The volume per atom of Hf5Al2C3 (R-3m) depends on the strain along [11-20] under uniaxial stress. Runs with PET-OMAD-S in UPET 0.3.1 are used to find where it comes to 15.22 Å³, within 0.02 Å³. Runs can only be done at -3.6, -2.4, -1.2 and 0 %. Nothing in between is available.

At 0 %, the first calculation yields 15.53 Å³. The value so far is too high. Since stretching a crystal usually gives it more volume, the next run moves to -2.4 %, which gives 15.32 Å³. The linear estimate from the last two runs puts the target near -3.5 %. We run at -3.6 %, the closest setting, and obtain 15.21 Å³. That is close enough to the target of 15.22 Å³, so the search stops here after three runs.